Question for this entry: which of the 13 crystals of four elements reaches a band gap of 3.886 eV (within 0.200 eV)? Each candidate gets its own mBJ calculation in VASP 6.6.1. The structures are not relaxed at this level. I took them from an r2SCAN relaxation done beforehand.

I list the known mean atomic mass of every candidate here:

| candidate | structure | mean atomic mass (u) |
|---|---|---|
| AlGa6InN8 | Cm | 42.01 |
| Bi3AsTe5Se | Cm | 141.88 |
| Sr2NiWO6 | Fm-3m | 51.38 |
| Sc2HfGeO7 | Cm | 41.18 |
| Sc2GeSnO7 | Cm | 35.75 |
| AlFeBi2O6 | R3 | 59.68 |
| Rb2AgBiF6 | Fm-3m | 60.18 |
| LaTa2AlSe8 | C2 | 96.63 |
| K2NaSbCl6 | Fm-3m | 43.56 |
| K2CaC2O6 | R-3m | 21.66 |
| LuY2ScO6 | R3 | 49.37 |
| LaLuAl2O6 | I-42m | 46.38 |
| ZrHfSn2S8 | C2/m | 63.63 |

Among crystals of four elements, a higher mean atomic mass has mostly gone with a smaller band gap in earlier results, so I let that guide the choice.

1. Candidate 1 is ZrHfSn2S8. Result: 1.177 eV.
2. That falls short, so I went to a lower mean atomic mass with Sc2GeSnO7 (35.75 u): 5.453 eV.
3. By a straight line through the last two points, the target lies at a mean atomic mass of about 45.97 u. Of the candidates left, LaLuAl2O6 is closest with 46.38 u. It gives 4.938 eV.
4. Linear estimate: mean atomic mass about 68.09 u. Nearest remaining: Rb2AgBiF6, 60.18 u. Result: 4.011 eV.

That matches 3.886 eV within tolerance, so I have my crystal.